# Matching a set Debye temperature: survey of crystals that contain zirconium

This memo sets out a search among 16 crystals that contain zirconium for a Debye temperature of 307.8 K within 20.0 K, calculating one candidate at a time with r2SCAN+rVV10 in VASP 6.6.1.

The mean atomic mass of each candidate is already known and is listed below.

```
candidate         structure  mean atomic mass (u)
ZrO2               fluorite                 41.07
ZrGeN2                 R-3m                 47.97
Zr2Pd                I4/mmm                 96.29
ZrIn3            Cu3Au type                108.92
ZrN               rock salt                 52.62
Ba2ZrPbO6              I4/m                 66.91
ZrHfO4                I-4m2                 55.62
ZrGeO4                I-4m2                 37.98
BaZrO3     cubic perovskite                 55.31
ZrHg3            Cu3Au type                173.25
ZrSn3O8                 R-3                 47.95
ZrSnO4               P2_1/c                 45.66
ZrNi3            Cu3Au type                 66.83
ZrCd3            Cu3Au type                107.11
Zr3SnO8                 R-3                 43.36
ZrCu              CsCl type                 77.39
```

The selection draws on earlier results for crystals that contain zirconium, in which a higher mean atomic mass has mostly been accompanied by a lower Debye temperature. Starting with ZrN, the Debye temperature comes out at 674.4 K. Since the value is too high, the search moves to a higher mean atomic mass and takes ZrIn3 (108.92 u), which yields 194.8 K. The last two results, joined by a straight line, point to a mean atomic mass of about 95.65 u. Zr2Pd, with 96.29 u, is the closest remaining candidate and gives 315.2 K. This crystal fits the target, and the search stops here.